Matching a target formation energy among crystals that contain titanium

Which of 12 crystals that contain titanium has a formation energy of -1.649 eV/atom, within 0.100 eV/atom? The formation energy is calculated for one candidate at a time with PBE in SIESTA 5.4.2.

The mean nearest-neighbour distance of each candidate is known from earlier calculations. The table lists it.

| candidate | structure | mean nearest-neighbour distance (Å) |
|---|---|---|
| TiTaGe2 | Amm2 | 2.741 |
| HfTiNbVO8 | Cm | 1.982 |
| TiCoNi2Ge4 | Pm | 2.422 |
| TiAl | Pnma | 2.741 |
| TiTa | P-3m1 | 2.892 |
| TiWC | R3m | 2.115 |
| TiTa2VO8 | P2/m | 1.985 |
| ZrTiGe2O6 | Fm-3m | 2.130 |
| TiNbAl3Co | Amm2 | 2.691 |
| TiRuBi2O6 | Pmm2 | 2.033 |
| ZrTiPb2O6 | Pmm2 | 2.059 |
| RbScTi2O6 | I-42m | 2.078 |

Among crystals that contain titanium, those with a larger mean nearest-neighbour distance mostly have a higher formation energy. Earlier results show this. The search uses it.

The search starts with TiTa. The result is 0.156 eV/atom. That is too high. The next candidate has a smaller mean nearest-neighbour distance. It is TiCoNi2Ge4, at 2.422 Å, and it gives -0.196 eV/atom. The result is above the target, so a crystal with a smaller mean nearest-neighbour distance comes next. This is TiTa2VO8, with 1.985 Å. Its result is -2.773 eV/atom. Joining the last two results with a straight line gives a target mean nearest-neighbour distance of about 2.176 Å. Next is ZrTiGe2O6, the closest left at 2.130 Å. It gives -2.179 eV/atom. The expected range for the mean nearest-neighbour distance is 2.130 Å to 2.422 Å. It follows from the results so far and the rule that guided the search. No untried candidate lies inside it. The closest result was ZrTiGe2O6's, at -2.179 eV/atom. The search ends here.